The question is which of 11 crystals of space group P-3m1 reaches a mean nearest-neighbour distance of 2.217 Å to within 0.020 Å. Candidates are calculated one after another with r2SCAN+rVV10 in the unnamed code.

Known mean atomic mass of the candidates:

```
candidate	mean atomic mass (u)
Al3Ru2	56.62
InBP2	46.89
ZrHf2Pb3O9	80.92
Hf2TiSe6	97.63
In2Ge2S5	59.47
In2CdSiO4	54.27
In3Ni2	92.37
GeSb4Te7	121.07
In2CdSnO4	65.59
In2CdGeO4	59.83
YGa2N3	45.06
```

For crystals of space group P-3m1, previous results show that the mean nearest-neighbour distance is mostly larger where the mean atomic mass is higher. The next candidate is chosen with this in mind.

The search starts with In3Ni2, which gives 2.620 Å.

Too high. Moving to a lower mean atomic mass, the search takes In2Ge2S5, whose mean atomic mass is 59.47 u, and obtains 2.529 Å.

This is too high, so a crystal with a lower mean atomic mass is taken next: YGa2N3, with 45.06 u. It gives 2.199 Å.

This crystal meets the target of 2.217 Å, which concludes the search after three runs.